## Selecting from crystals of space group R-3 by volume per atom

This entry records a search among 12 crystals of space group R-3 for one with a volume per atom of 9.57 Å³, within 0.40 Å³. Candidates are calculated one after another with r2SCAN, using GPAW.

The table below gives the known mean atomic mass of every candidate.

| candidate | mean atomic mass (u) |
|---|---|
| NaTaO3 | 50.39 |
| Ca3WO6 | 40.01 |
| Mg3WO6 | 35.27 |
| TlMo6Te8 | 120.06 |
| MgGeO3 | 28.99 |
| Ba3WO6 | 69.18 |
| SnPbB2O6 | 44.35 |
| Sr2ScBiO6 | 52.52 |
| MgTiO3 | 24.03 |
| LiAsO3 | 25.97 |
| Sr3WO6 | 54.27 |
| CsAsF6 | 40.23 |

In earlier results for crystals of space group R-3, those with a higher mean atomic mass have mostly had a larger volume per atom. This trend, which holds for crystals of space group R-3, is used to guide the choice. Starting with TlMo6Te8, the result is 26.13 Å³. As the result is too high, the search moves to a lower mean atomic mass, choosing LiAsO3 (25.97 u). This gives 9.62 Å³. The search ends with LiAsO3, whose value of 9.62 Å³ meets the target of 9.57 Å³. In total, two runs were made.